### A search over crystals that contain lanthanum for a given formation energy

Which of these 13 crystals that contain lanthanum has a formation energy of -0.53 eV/atom, within 0.09 eV/atom? To find out, I calculate the formation energy for one candidate at a time with PBEsol in GPAW.

For every candidate the mean atomic mass is already available, as shown in the following table.

| candidate | mean atomic mass (u) |
|---|---|
| La2VCoO6 (P4/mmm) | 48.4 |
| LaTaGe2O8 (I-4m2) | 49.4 |
| LaSi2 (P6/mmm) | 65.0 |
| LaTlAsCl (R3m) | 113.4 |
| La8Se3S3N4 (Pm) | 83.4 |
| La2VMoN4 (P-6m2) | 60.1 |
| LaIr3 (R-3m) | 178.9 |
| La2HfCuS6 (Fm-3m) | 71.2 |
| LaPd3 (Cu3Au type) | 114.5 |
| La2In8Co (P4/mmm) | 114.1 |
| CaLaSn5Pb (Pmm2) | 122.5 |
| LaCeCd3Pb3 (P-4m2) | 154.7 |
| KLaTi2O6 (Pmm2) | 37.0 |

Earlier results for crystals that contain lanthanum show that those with a higher mean atomic mass mostly have a higher formation energy, so I used that to guide the choice. I started with LaTaGe2O8, which gave -2.32 eV/atom. The value is too low, so the next choice was LaPd3, whose mean atomic mass is higher at 114.5 u. It came out at -0.77 eV/atom. A linear estimate from the last two results points to a mean atomic mass of about 124.6 u. I took CaLaSn5Pb, the nearest of those left with 122.5 u, and got -0.53 eV/atom. That matches the target of -0.53 eV/atom within the tolerance, so this is the crystal I was looking for. It took three runs to find it.